Screening crystals that contain cadmium for a given bulk modulus

Which of 10 crystals that contain cadmium has a bulk modulus of 45.6 GPa, within 2.0 GPa? To answer this, candidates are calculated one after another using PBEsol in VASP.

The candidates and their formation energy, as obtained in earlier calculations, are tabulated below.

\begin{tabular}{lr}
\hline
candidate & formation energy (eV/atom) \\
\hline
SrCd2As2 (P-3m1) & -0.6192 \\
CdSnS2 (R-3m) & -0.4835 \\
Cd5Se4S (R3m) & -0.5665 \\
Cd2PI (P3m1) & -0.2505 \\
Cd2Hg3Te3Se2 (Imm2) & -0.2709 \\
Al3Cd (P-6m2) & 0.0632 \\
CdGeH2O4 (Pm) & -1.3589 \\
K4CdAs2 (R-3m) & -0.3915 \\
CdHgS2 (P3m1) & -0.3941 \\
Be3CdSeS3 (P3m1) & -0.8219 \\
\hline
\end{tabular}

For crystals that contain cadmium, previous results indicate that the bulk modulus is mostly lower where the formation energy is higher, and the search makes use of this. The first candidate is CdHgS2, whose bulk modulus comes out at 60.7 GPa. This is too high, so a crystal with a higher formation energy comes next: Cd2PI, whose formation energy is -0.2505 eV/atom. It gives 28.3 GPa. A straight line through the two most recent results gives an estimated formation energy of -0.3272 eV/atom for the target. Cd2Hg3Te3Se2, whose formation energy of -0.2709 eV/atom is the nearest available, gives 44.8 GPa. This crystal is therefore the one being looked for.